This section seeks the pressure that brings the density of Al2PN (P3m1) to 2.93 g/cm³, within 0.02 g/cm³. The calculations are done with PET-OMat-S in UPET 0.3.1. Only the settings 0, 5, 10 and 15 GPa were available for the runs.

At 0 GPa, the first run yields 2.69 g/cm³. It is known that pressure raises the density. With the present value too low, the next run therefore uses 5 GPa, which yields 2.81 g/cm³. The last two runs, joined by a straight line, place the target at about 10.0 GPa. At 10 GPa, the nearest setting to that, the result is 2.92 g/cm³. With this value inside the tolerance, the search is complete after three runs.